This section searches 11 films that contain lanthanum for a minimum direct gap of 3.8 eV within 0.1 eV, calculating one candidate at a time with PBEsol in the unnamed code. For each candidate, the table below gives the mean nearest-neighbour distance obtained in previous calculations.

```
candidate           crystal structure                     film  mean nearest-neighbour distance (Å)
LaTaSiGeO8(100)                 I-4m2                   10.4 Å                               1.7796
LaY3O6(11-20)                    P3m1                    5.6 Å                               2.1811
LaNiBi(110)              half-Heusler                    9.4 Å                               2.6365
La2MgHfSeO5(11-20)                  –  11 Å, Se at the surface                               2.1470
LaBiTe2O(110)                  P4/nmm                    8.5 Å                               2.6298
La5Bi5S2O18(001)                    –   10 Å, S at the surface                               2.1678
LaAlO3(11-20)                    R-3c                    8.0 Å                               1.9589
La5Bi5Se2O18(001)                   –  10 Å, Se at the surface                               2.1766
La2ScInO6(010)                 P2_1/c                   11.7 Å                               2.1323
LaLuY2O6(11-20)                  P3m1                    3.7 Å                               2.1240
LaSO(110)                        Cmce                   13.4 Å                               2.2255
```

For films that contain lanthanum, previous calculations indicate that the minimum direct gap is mostly smaller where the mean nearest-neighbour distance is larger. The candidates are selected on this basis.

1. LaY3O6(11-20) is calculated first and gives 2.7 eV.
2. The result falls short of the target. The next candidate is therefore LaAlO3(11-20), whose mean nearest-neighbour distance is smaller at 1.9589 Å. Its result is 3.8 eV.

The crystal sought has thereby been found, after two runs in total.